**Target volume per atom for ZrHfO4 (P2_1/m): search over biaxial strain in the (010) plane**

Task: find the biaxial strain in the (010) plane at which the volume per atom of ZrHfO4 (P2_1/m) reaches 11.590 Å³, within 0.030 Å³. Each run calculates the volume per atom with PET-OMat-S in UPET 0.3.1. Calculations can be run at -1.2, 0, +1.2 and +2.4 % and at no other settings.

At 0 %, the first calculation gives 11.401 Å³. So far the value is too low. Given that stretching a crystal usually gives it more volume, +2.4 % is run next and produces 11.739 Å³. From a straight line through the last two results, the target lies near +1.3 %. At +1.2 %, the closest available setting, the result is 11.570 Å³. The tolerance is met, which completes the search after three runs.

Each run from this workflow appears below, in the sequence in which it was made.

```
strain (%)	volume per atom (Å³)
0	11.401
2.4	11.739
1.2	11.570
```